Among 13 crystals that contain cadmium, one is sought whose longitudinal speed of sound equals 5.25 km/s to within 0.10 km/s. Candidates are calculated in turn with SevenNet-0, using SevenNet 0.13.0.

Previous calculations have established the volume per atom of all candidates. The values are collected in the table that follows.

```
candidate	structure	volume per atom (Å³)
ZnCd3Se4	P-43m	28.294
In4CdSb4S	R3m	34.593
Mg2In2CdSiO8	Cm	12.434
Cd5S4O	I-4m2	24.190
Mg2Zn3Cd2O7	R3m	13.608
Zn2Ga2CdGeO8	Cm	11.683
Cd3HgSeS3	P3m1	27.332
ZnCd2Co6Si3	Cmmm	12.543
Mg3Zn4CdO8	Pm	12.842
Zn2Cd2SeS3	P3m1	23.918
CdPb3S4	Pmmm	25.519
CdCu3S4	P3m1	19.404
MgIn2Cd2SiO8	Cm	13.153
```

Earlier results for crystals that contain cadmium show that those with a larger volume per atom mostly have a lower longitudinal speed of sound. This guides the choice of candidates.

The first calculation concerns ZnCd2Co6Si3, and the result is 5.81 km/s.

The value lies above the target. The search therefore turns to CdCu3S4, whose volume per atom of 19.404 Å³ is larger, and obtains 4.43 km/s.

On a linear estimate from the two most recent results, the target corresponds to a volume per atom near 15.327 Å³. The closest remaining candidate is Mg2Zn3Cd2O7, at 13.608 Å³. Its result is 5.47 km/s.

The search ends without a match. From the results so far and the rule that guided the search, the wanted crystal should have a volume per atom between 13.608 Å³ and 19.404 Å³. None of the untried candidates falls in that range. The closest result was that of Mg2Zn3Cd2O7, at 5.47 km/s.